Here the search runs over crystals, not settings: 13 crystals with the wurtzite structure, each calculated in turn with MACE-MPA-0+D3(BJ) in MACE, until one has a maximum zone-centre phonon frequency without LO shift of 1091 cm⁻¹ within 9 cm⁻¹. From earlier calculations we already know the volume per atom for each candidate:

| candidate | volume per atom (Å³) |
|---|---|
| BN | 5.8 |
| GaSb | 28.6 |
| LiI | 30.9 |
| CdTe | 35.1 |
| LiCl | 20.2 |
| ZnTe | 28.7 |
| MgTe | 33.0 |
| AgCl | 26.7 |
| CdSe | 29.0 |
| CuI | 26.6 |
| CdS | 25.3 |
| InSb | 34.7 |
| CuCl | 18.8 |

Earlier results for crystals with the wurtzite structure show that those with a larger volume per atom mostly have a lower maximum zone-centre phonon frequency without LO shift. We use this to guide the choice.

The first candidate is GaSb, with a maximum zone-centre phonon frequency without LO shift of 214 cm⁻¹. The result is below the target, so we move to a smaller volume per atom. The crystal BN, at 5.8 Å³, gives 1096 cm⁻¹. So this is the crystal we wanted, found after two runs.